The question is which of these 11 crystals that contain selenium has a minimum direct gap of 2.6 eV, within 0.1 eV. The minimum direct gap is calculated with HSE03 in VASP 6.6.1, one candidate at a time. These runs start from structures that had already been relaxed with r2SCAN+D3(BJ). For each candidate the mean atomic mass is already available, as listed here.

| candidate | mean atomic mass (u) |
|---|---|
| TiSn2Se2S4 (P3m1) | 63.50 |
| ZnSe (P4/nmm) | 72.18 |
| Mo4TeSe4S3 (P3m1) | 76.96 |
| ZrSe2 (P2_1/c) | 83.06 |
| Mo2TeSe3 (Imm2) | 92.74 |
| W4TeSe4S3 (P3m1) | 106.25 |
| MgSe2 (Pa-3) | 60.75 |
| ZrSe2 (CdI2 type) | 83.06 |
| BiSb3Te3Se3 (R3m) | 119.40 |
| BiSbTe2Se (P2/m) | 132.98 |
| ScSbTe2Se (R3m) | 100.18 |

Among crystals that contain selenium, a higher mean atomic mass has mostly gone with a smaller minimum direct gap in earlier results, so the next candidate is chosen accordingly.

Starting with ZrSe2 (CdI2 type), the calculated minimum direct gap is 1.6 eV.

That is too low, so the next pick has a lower mean atomic mass: MgSe2, with 60.75 u. It gives 2.6 eV.

With this result inside the tolerance, the search is complete after two runs.